I looked for the biaxial strain in the (001) plane that brings the volume per atom of SnSiO4 (P2_1/c) to 9.79 Å³, within 0.03 Å³, using rigid-ion Morse in LAMMPS. We can only run at -2.4, -1.2, 0, +1.2 and +2.4 %, which means the closest match among those is the best we can report.

I started at 0 % and got 10.07 Å³. The current value is too high, and stretching a crystal usually gives it more volume. That makes -1.2 % the sensible next step. It gave 9.93 Å³. A straight line through the last two runs hits the target at about -2.4 %. The nearest setting available is -2.4 %, which gives 9.80 Å³. That sits within the tolerance of the target, so no further runs are needed. Total: three runs.